The aim is to find the biaxial strain in the (10-10) plane at which the mean nearest-neighbour distance of YRu3Si2 (P6/mmm) comes to 2.4854 Å, within 0.0030 Å. Calculations with PBEsol in VASP 6.6.1 are used for this. Calculations are possible at -3, -1.5, 0, +1.5 and +3 % and at no other settings.

At −1.5 %, the first calculation yields 2.5089 Å. It is known that stretching a crystal usually moves its atoms apart. With the current value too high, this points to −3 % as the next setting, which gives 2.4872 Å. This is within the tolerance, and the search ends here.